We calculate the density of states near the Fermi level of 15 crystals that contain titanium one after the other with PBEsol in VASP 6.6.1, until a value lies within 0.1 states/eV per atom of 1.7 states/eV per atom.

The table below lists the mean nearest-neighbour distance of every candidate, taken from earlier calculations.

```
candidate   structure  mean nearest-neighbour distance (Å)
BaTi2Sb2S      P4/mmm                                2.677
LaTiCoAu         Amm2                                2.481
TiTaGe2          Cmmm                                2.594
Ti2GaRh          Pmmm                                2.705
Hf2TiCN2         P3m1                                2.197
Ca3TiAs2C       P-6m2                                2.597
ScTi2BiO6          R3                                2.040
CaTi2Pb2       P4/nmm                                2.910
Ti2V            P-6m2                                2.605
TiWN           P4/nmm                                2.133
Ti3Mn3InP        Amm2                                2.494
CaTiMn4Si4       C2/m                                2.399
Ti2VC2N          I4mm                                2.086
Hf4TiN5          R-3m                                2.212
TiWC2            R-3m                                2.153
```

For crystals that contain titanium, earlier results indicate that the density of states near the Fermi level is mostly higher where the mean nearest-neighbour distance is larger. The choice of candidates follows this trend. Candidate 1, Ti3Mn3InP, yields 0.7 states/eV per atom. That is too low, so a crystal with a larger mean nearest-neighbour distance comes next: CaTi2Pb2, with a mean nearest-neighbour distance of 2.910 Å. It gives 1.7 states/eV per atom. With this result the crystal in question is found, after two runs.